Here is the question. At which pressure does the volume per atom of Zr3HfS8 (I-42m) reach 20.76 Å³, within 0.02 Å³? We answer it with PET-MAD-S 1.6 calculations in UPET. The catch is that runs exist for 0, 0.5, 1 and 1.5 GPa and for nothing in between.

The search begins at 0 GPa, which gives 21.07 Å³.
Right now we are too high. From physics, pressure lowers the volume per atom. So the next run should use 1 GPa. That run gives 20.86 Å³.
The last two runs define a straight line. That line reaches the target around 1.48 GPa. So we go to 1.5 GPa, which gives 20.76 Å³.
This meets the target 20.76 Å³ within the tolerance. No more runs are needed.